The aim is to find the biaxial strain in the (001) plane at which the in-plane stress of GaInSb2 (P-4m2) reaches 1.42 GPa, within 0.10 GPa. This is determined by calculations with LDA in CP2K. Calculations are available only at -2, -1, +1 and +2 %.

The search was started at -2 %, where a value of -1.61 GPa was obtained. It is known that more stretching needs more tensile stress. Because the current value is too low, +1 % was chosen next, and it yielded 0.72 GPa.

From a straight line through the last two points, the target is expected at approximately +1.9 %, so the nearest available setting, +2 %, was used next, giving 1.36 GPa. This lies within the tolerance, and the search was completed.

For reference, the runs described above are tabulated below in order of execution.

| strain (%) | in-plane stress (GPa) |
|---|---|
| -2 | -1.61 |
| 1 | 0.72 |
| 2 | 1.36 |